**Finding the biaxial strain in the (001) plane that gives K3SiF7 (P4/mbm) a chosen band gap**

The task: find the biaxial strain in the (001) plane at which K3SiF7 (P4/mbm) has a band gap of 7.20 eV, to within 0.01 eV. We compute with r2SCAN in VASP. The set of possible settings consists of -2.25, -1.5, -0.75 and 0 % and nothing in between.

We begin with 0 %. The result is 7.15 eV. The first run uses the extreme setting and gives a value that is too low. Only settings on one side remain, so the search moves to -1.5 %, which gives 7.25 eV.

A linear estimate puts the target at about -0.75 %. The closest available setting is -0.75 %, which yields 7.20 eV. With this run the target 7.20 eV is met within the tolerance. The search is complete after three runs.